We want the share of Se replaced by Te at which the lattice parameter b of GaInSe2 (single layer) reaches 6.7570 Å, within 0.0300 Å. r2SCAN calculations in the unnamed plane-wave code answer this. We restrict the search to the settings we can compute, which are 0, 25, 50, 75 and 100 %.

The search starts at 25 %, with a result of 6.8825 Å. The result lies too high. A single run cannot show the trend. We test 75 % and get 7.1475 Å. Fit a straight line to the last two points. It predicts the target at about 1 %. At 0 %, the nearest setting, we obtain 6.7464 Å. We are within the tolerance now, and the search stops after three runs.